# Tuning the surface energy of AlAs (wurtzite) by thickness of a film with (10-10) faces

Task: find the thickness of a film with (10-10) faces at which the surface energy of AlAs (wurtzite) reaches 0.610 J/m², within 0.004 J/m². Calculations with PBE in VASP 6.6.1 answer this. The answer must come from runs at 3.5, 7, 10.5 and 14 Å, since these are the only settings that can be computed.

The search begins at 3.5 Å, with a result of 0.521 J/m².
The opening run at the end of the available range fell short of the target. With one side excluded, 10.5 Å is tried next. It gives 0.620 J/m².
Next is 7 Å, between 3.5 Å and 10.5 Å, which bracket the target. It gives 0.609 J/m².
That meets the target within the tolerance. The search stops here after three runs.

The table below lists all runs described above, in the order in which they were made.

| thickness (Å) | surface energy (J/m²) |
|---|---|
| 3.5 | 0.521 |
| 10.5 | 0.620 |
| 7 | 0.609 |